VASP calculations with LAK guide the search. The target is a minimum direct gap of 0.93 eV for In4As3P (R3m), within 0.02 eV. We vary the pressure. The geometries are those relaxed with PBEsol, not with the method used for the values. We restrict the search to the settings we can compute, which are 0, 1, 2 and 4 GPa.

At 1 GPa the calculation gives 0.88 eV. This is below the target. We do not yet know the direction, so a second run at 0 GPa follows. It yields 0.78 eV. The step makes things worse. We reverse and try 2 GPa. This gives 0.97 eV. The search ends without a match. Results for 1 GPa and 2 GPa bracket the target of 0.93 eV, but both miss the tolerance. We report 2 GPa as the closest, at 0.97 eV. Linear interpolation puts the target near 1.6 GPa.